**Finding a target electronic permittivity among crystals that contain zinc**

Which of 10 crystals that contain zinc has an electronic permittivity of 2.36, within 0.20? We calculate the electronic permittivity one candidate at a time with PBEsol in VASP 6.6.1. From earlier calculations we already know the minimum direct gap of every candidate. The table collects these values.

```json
[
  {"candidate": "ZnSiO3 (Pnma)", "minimum direct gap (eV)": 3.73},
  {"candidate": "LiZnAlF6 (P312)", "minimum direct gap (eV)": 6.13},
  {"candidate": "KZnF3 (cubic perovskite)", "minimum direct gap (eV)": 5.45},
  {"candidate": "ZnBeS2 (P-4m2)", "minimum direct gap (eV)": 3.06},
  {"candidate": "ZnCdF4 (Cmmm)", "minimum direct gap (eV)": 2.85},
  {"candidate": "Ba2ZnMoO6 (Fm-3m)", "minimum direct gap (eV)": 2.38},
  {"candidate": "Sc4ZnCdO8 (F-43m)", "minimum direct gap (eV)": 2.98},
  {"candidate": "ZnAl2Se4 (spinel)", "minimum direct gap (eV)": 1.56},
  {"candidate": "Li2Zn3Te4 (P-43m)", "minimum direct gap (eV)": 1.37},
  {"candidate": "K6ZnCdH10 (I-42m)", "minimum direct gap (eV)": 3.49}
]
```

Among crystals that contain zinc, a larger minimum direct gap mostly goes with a lower electronic permittivity, according to earlier results. This guides our choice of candidates. A first calculation for Sc4ZnCdO8 yields 4.58. The result exceeds the target. Next comes ZnSiO3, whose minimum direct gap is larger at 3.73 eV, and it yields 4.07. Since the value is too high, we choose KZnF3, with a larger minimum direct gap of 5.45 eV, and obtain 2.40. That matches the target 2.36 within the tolerance, and the search stops at this crystal after three runs.